Calculations with SevenNet-l3i5 in SevenNet are made, one candidate after another, to find which of 11 crystals that contain zirconium reaches a shear modulus of 44.2 GPa within 4.0 GPa.

Listed below is the volume per atom of each candidate, as found in earlier calculations.

```
candidate           volume per atom (Å³)
ZrSi7C8 (R3m)                     11.219
NaLaZr2O6 (P4/mmm)                14.376
Zr7P4O8 (P-1)                     16.293
ZrHfPb2O6 (Cm)                    14.965
ZrHf2TiN4 (P4mm)                  11.419
Zr3Ge3N8 (C2)                     13.041
KZr2AlO6 (Amm2)                   18.856
Zr2Hf4C3N3 (Pm)                   12.348
ZrHfSn2O8 (P-1)                   12.830
Zr3Hf3AlGe (R-3)                  20.171
LuZrAu3Pt (Cm)                    19.474
```

Among crystals that contain zirconium, a larger volume per atom has generally gone together with a lower shear modulus in earlier results, and the search makes use of this.

1. Zr3Hf3AlGe is calculated first and gives 37.9 GPa.
2. The value lies below the target. The search therefore turns to LuZrAu3Pt, whose volume per atom of 19.474 Å³ is smaller, and obtains 35.6 GPa.
3. For LuZrAu3Pt, the value departs from the target rather than approaching it, which shows that the volume per atom is not all that matters. The search goes on. A smaller volume per atom is called for, as the last value was too low. For KZr2AlO6, with a volume per atom of 18.856 Å³, the calculation gives 23.9 GPa.
4. The result for KZr2AlO6 moved away from the target, contrary to the rule of thumb. The volume per atom is therefore not the only factor, and the search continues. As the result falls short of the target, the next candidate should have a smaller volume per atom. Zr7P4O8, with 16.293 Å³, gives 42.6 GPa.

This crystal therefore meets the requirement, and the search ends.